At which pressure does the lattice parameter c of YAgO2 (P6_3/mmc) reach 12.188 Å, within 0.010 Å? We answer this with calculations using r2SCAN in the unnamed code. The runs are limited to 0, 4, 8, 12 and 16 GPa.

We begin with 0 GPa. This gives 12.408 Å. The last result was too high. The next step follows from the fact that pressure usually shortens the lattice parameters. We therefore try 4 GPa. The run gives 12.336 Å. A linear estimate from the last two runs points to about 12.2 GPa. We take the nearest setting, 12 GPa. The result is 12.231 Å. A straight line through the last two runs reaches the target at about 15.3 GPa. The nearest available setting is 16 GPa. It gives 12.192 Å. The value lies within the tolerance. We stop after four runs.